We ask at which pressure the density of Mo (bcc) reaches 10.136 g/cm³, within 0.010 g/cm³, and answer this with PBE calculations in ABINIT 10.8.3. No settings other than 0, 1.5, 3 and 6 GPa were considered in the runs.

A first calculation at 0 GPa gives a value of 10.075 g/cm³. The current value is too low, and the physics offers a clear guide here: pressure raises the density. Following this, the search turns to 3 GPa, where the value is 10.189 g/cm³. Fitting a straight line to the last two results gives an estimate of about 1.6 GPa. The nearest available choice is 1.5 GPa, where the calculation returns 10.132 g/cm³. The value falls within the tolerance, and the search stops here, having used three runs.

The table below lists every run described above, in the order in which it was carried out.

| pressure (GPa) | density (g/cm³) |
|---|---|
| 0 | 10.075 |
| 3 | 10.189 |
| 1.5 | 10.132 |